## Finding the biaxial strain in the (0001) plane at which BiFeO3 (R3c) has the desired maximum atomic spin moment

The aim is to find the biaxial strain in the (0001) plane at which the maximum atomic spin moment of BiFeO3 (R3c) comes to 3.73 μB, within 0.01 μB. Calculations with r2SCAN in the unnamed plane-wave code are used for this. Before these calculations, the structures were relaxed with PBEsol, which is not the method used here. The runs are restricted to the settings -1.5, -1, -0.5 and 0 %. Intermediate values cannot be computed.

The search begins at -1 %, with a result of 3.65 μB. As the value is below the target and one run cannot show the direction, the next run is at 0 %. The result is 3.73 μB. This agrees with the target of 3.73 μB within the tolerance. The search stops.